PBE calculations in SIESTA are used to identify, among 12 crystals that contain niobium, a crystal whose formation energy equals -0.5829 eV/atom within 0.0900 eV/atom. One candidate is calculated at a time.

For each candidate, the volume per atom obtained in earlier calculations is summarised in the table below.

| candidate | volume per atom (Å³) |
|---|---|
| NbRh (P4/mmm) | 15.91 |
| TaNbWP3 (Amm2) | 15.55 |
| TaNb2V3N6 (P-6) | 10.65 |
| TaNbSe8 (P422) | 23.82 |
| NbMoSiC (P3m1) | 13.34 |
| YNbO4 (C2/c) | 12.62 |
| Ta2NbCrP4 (Pmm2) | 15.20 |
| Hf3Nb5C5N3 (Amm2) | 11.56 |
| TaNbN2 (P31m) | 11.60 |
| NbVWSi6 (I4mm) | 13.83 |
| RbScNb2O6 (I-42m) | 12.64 |
| TiNbSiC (R3m) | 13.77 |

The choice of candidates is guided by earlier results for crystals that contain niobium, in which those with a larger volume per atom mostly show a higher formation energy.

For YNbO4, chosen as the starting candidate, the formation energy is found to be -3.3253 eV/atom. A larger volume per atom is sought next because the value is too low, and TaNbSe8, with a volume per atom of 23.82 Å³, gives -0.5122 eV/atom. The target of -0.5829 eV/atom is thus met by this crystal, and no further candidates were examined.